Calculations with PET-OMAD-S in UPET 0.3.1 are used to find the share of Ca replaced by Ba at which CaS (rock salt) has a Poisson's ratio of 0.253, within 0.002. Only the settings 0, 25, 50 and 100 % are supported for runs.

A first calculation at 25 % gives 0.243. With one result too low and no direction known, the next run goes to 0 %. It gives 0.232.

Drawing a straight line through the last two results puts the target near 48 %. The next run uses 50 % and gives 0.253. This is within the tolerance of the target, and the search ends after three runs.